**Search for a chosen formation energy among crystals of space group Cm that contain tellurium**

The search looks among 15 crystals of space group Cm that contain tellurium for one with a formation energy of −0.1556 eV/atom, within 0.0300 eV/atom. Each candidate is calculated in turn with PBE+D3(BJ) in the unnamed plane-wave code.

The following table shows the mean nearest-neighbour distance for each candidate, taken from earlier calculations.

| candidate | mean nearest-neighbour distance (Å) |
|---|---|
| In3TeSeS | 2.6454 |
| HfTeSe | 2.7315 |
| Nb2W2Te3S5 | 2.5038 |
| WSnTe2S2 | 2.6120 |
| TiNbSnTe6 | 2.7913 |
| BiSb3Te2Se3S | 2.7140 |
| Ta2W2Te3S5 | 2.5094 |
| Bi2Sb4Te9 | 3.0443 |
| V2W2Te3S5 | 2.4393 |
| Mo4TeSe4S3 | 2.4876 |
| WMoTe4 | 2.7179 |
| Ga2In2TeSe3 | 2.5562 |
| Al2GaTl3TeSe5 | 2.5189 |
| BiSb3Te4Se2 | 2.9876 |
| Mo3TeSeS4 | 2.4439 |

Among crystals of space group Cm that contain tellurium, a larger mean nearest-neighbour distance mostly goes with a higher formation energy, according to earlier results. The search made use of this.

The search begins with BiSb3Te2Se3S, which gives −0.1941 eV/atom.

This lies below the target. A larger mean nearest-neighbour distance is needed. HfTeSe has 2.7315 Å and gives −1.0579 eV/atom.

For HfTeSe, the value went the wrong way. So the mean nearest-neighbour distance alone does not decide the result. The search goes on. To bring the result up, Bi2Sb4Te9 was tried, having a larger mean nearest-neighbour distance of 3.0443 Å. It gives −0.1593 eV/atom.

This crystal is the one sought. The search needed three runs in total.